Search over biaxial strain in the (001) plane for a chosen mean nearest-neighbour distance of TiNb2N3 (C2/m)

A mean nearest-neighbour distance of 2.1323 Å, within 0.0007 Å, is targeted for TiNb2N3 (C2/m) by varying the biaxial strain in the (001) plane. All runs were made in UPET with PET-OMat-S. Calculations can be carried out at -3.6, -2.4, -1.2 and 0 % only.

The first run, at 0 %, gives 2.1418 Å. The value so far is too high. Since stretching a crystal usually moves its atoms apart, the next run uses −2.4 %, which gives 2.1320 Å. That lies within the tolerance, and no further runs were needed.